# Search among crystals of space group P3m1 for a target mean nearest-neighbour distance

Calculations with LDA in VASP are made for one candidate at a time to find which of 12 crystals of space group P3m1 has a mean nearest-neighbour distance of 1.88 Å to within 0.03 Å.

The table below gives the mean atomic mass of every candidate, known in advance.

```
candidate,mean atomic mass (u)
B2PN,16.65
TaVN,81.97
Si5Sn,43.19
Hg3Te2Se,155.99
InBSbP,69.59
WSi3C4,39.52
NaGaO2,31.18
Ga3SbAsP,72.80
NiAuPdSn,120.20
Ga2InBSb4,94.01
MgCd3Te2Se2,96.83
SiGeP2,40.67
```

The choice of candidates follows a trend seen earlier for crystals of space group P3m1. Where the mean atomic mass is higher, the mean nearest-neighbour distance is mostly larger as well.

The search begins with MgCd3Te2Se2, for which the result is 2.66 Å. Since the result is above target, B2PN is chosen for its lower mean atomic mass of 16.65 u. It gives 1.68 Å. A straight line through the last two results puts the target at a mean atomic mass of about 33.01 u. Of the remaining candidates, NaGaO2 (31.18 u) is nearest. It gives 1.88 Å. This is the crystal that was looked for, and the search ends.